Calculations with LDA in the unnamed code are run on 11 crystals that contain zinc, one after the other, until one has a mean nearest-neighbour distance of 2.58 Å within 0.03 Å. We already have the mean atomic mass for every candidate, as follows.

| candidate | structure | mean atomic mass (u) |
|---|---|---|
| LiZn | P4/mmm | 36.2 |
| ZnAg | P4/mmm | 86.6 |
| ZnHg2Te3 | Imm2 | 141.6 |
| ZnCr6GeC2 | P4/mmm | 47.4 |
| Zn3BeCd4Te8 | Pm | 104.7 |
| MgZnO2 | P-4m2 | 30.4 |
| ZnFeCo2 | Heusler | 59.8 |
| ZnIn2O4 | spinel | 51.3 |
| ZnCd3TeSe3 | R3m | 95.9 |
| Zn5CdS2O4 | P3m1 | 47.3 |
| Zn2Sn | antifluorite | 83.2 |

For crystals that contain zinc, a higher mean atomic mass mostly goes with a larger mean nearest-neighbour distance. The choice of candidate follows this. First candidate: ZnCd3TeSe3. Result: 2.52 Å. The result falls short of the target. We move to Zn3BeCd4Te8, with a higher mean atomic mass of 104.7 u, and get 2.60 Å. That is within the tolerance, so this crystal is the one sought. The search took two runs.